Among 10 crystals of two elements, one with a longitudinal speed of sound of 5.01 km/s is wanted, to within 0.20 km/s. The longitudinal speed of sound is obtained for each candidate in turn with r2SCAN, using GPAW.

For each candidate, the mean nearest-neighbour distance is already known from previous calculations and is tabulated below.

| candidate | structure | mean nearest-neighbour distance (Å) |
|---|---|---|
| AuPt | R-3m | 2.84 |
| Li2Pt | P6/mmm | 2.50 |
| SnC7 | P-43m | 1.71 |
| GeC | zinc blende | 1.98 |
| TaAs | I4_1md | 2.61 |
| AgAu3 | Cu3Au type | 2.92 |
| ZrC | rock salt | 2.35 |
| LaIn | CsCl type | 3.42 |
| LaZn | CsCl type | 3.25 |
| Rh2Sb | antifluorite | 2.60 |

The choice is guided by earlier results for crystals of two elements: within that group, those with a larger mean nearest-neighbour distance mostly show a lower longitudinal speed of sound.

The search starts with LaIn, which gives 3.46 km/s. Since the result falls short of the target, LaZn is chosen next for its smaller mean nearest-neighbour distance of 3.25 Å. Its value is 3.64 km/s. Joining the last two results by a straight line gives a mean nearest-neighbour distance of about 1.96 Å for the target. GeC, with 1.98 Å, is the closest of those remaining and gives 8.35 km/s. The result is above the target, which points to a crystal with a larger mean nearest-neighbour distance. TaAs, whose mean nearest-neighbour distance is 2.61 Å, gives 5.12 km/s. This crystal matches the target within the tolerance and is the one sought.